Using MACE at the MACE-MPA-0 level, I search 15 crystals that contain gallium for a Young's modulus of 63.9 GPa, with a tolerance of 5.0 GPa, calculating one candidate at a time. From earlier calculations, I have the following values of volume per atom for the candidates.

| candidate | structure | volume per atom (Å³) |
|---|---|---|
| AlGa2In2Sb5 | Cm | 32.2 |
| Ga2CoIr | P4/mmm | 13.3 |
| GdGaO3 | R3c | 11.7 |
| AlGa4As4P | Imm2 | 23.0 |
| Zn2GaNi3 | P4/mmm | 12.2 |
| Al2GaCo2 | P3m1 | 13.7 |
| AlGa2BAs4 | Cm | 21.1 |
| Ga4SbAs2P | Pmm2 | 24.3 |
| GaOs2P | P2_1 | 14.2 |
| AlGa2Sb3 | I-4m2 | 29.8 |
| V12GaSi3 | Fm-3 | 12.9 |
| GaIn4Sb4P | Cm | 32.6 |
| Ga2GeO5 | C2/c | 11.4 |
| YSc2GaN4 | P4/mmm | 12.2 |
| Ga3As2P | P3m1 | 22.7 |

In earlier results for crystals that contain gallium, candidates with a larger volume per atom mostly showed a lower Young's modulus. I choose the next candidate accordingly. A first calculation for V12GaSi3 yields 179.7 GPa. The result exceeds the target. I therefore choose AlGa2Sb3, whose volume per atom is larger at 29.8 Å³, and obtain 65.7 GPa. This crystal matches the target of 63.9 GPa within the tolerance, so it is the one I was looking for. The search took two runs.